Which of 11 crystals of space group P3m1 has a Debye temperature of 493.28 K, within 10.00 K? We answer this by calculating the Debye temperature with PET-OMat-S in UPET 0.3.1, one candidate after the other. To guide the choice, here is the mean atomic mass of every candidate, known before the search.

| candidate | mean atomic mass (u) |
|---|---|
| AlPtIr | 138.09 |
| TiVC | 36.94 |
| Mn5HgTe4Se2 | 95.30 |
| TaNbCrN3 | 61.31 |
| CoNi2W2Si4 | 72.93 |
| Zn6TeSe5 | 76.23 |
| CrWP2 | 74.45 |
| Cd2HgSe2S | 102.57 |
| MgZn2Hg3Te6 | 126.87 |
| AlCoAg2 | 75.41 |
| CoSnN2 | 51.41 |

The search is guided by a trend seen in earlier results for crystals of space group P3m1. Those with a higher mean atomic mass mostly have a lower Debye temperature.

The first candidate is MgZn2Hg3Te6, and its Debye temperature comes out as 158.78 K. The target lies above this result, so the search continues with CoSnN2, which has a lower mean atomic mass of 51.41 u. It yields 309.90 K. That is too low, so the next candidate has a lower mean atomic mass: TiVC, with 36.94 u. It gives 499.89 K. This is the crystal the search was looking for.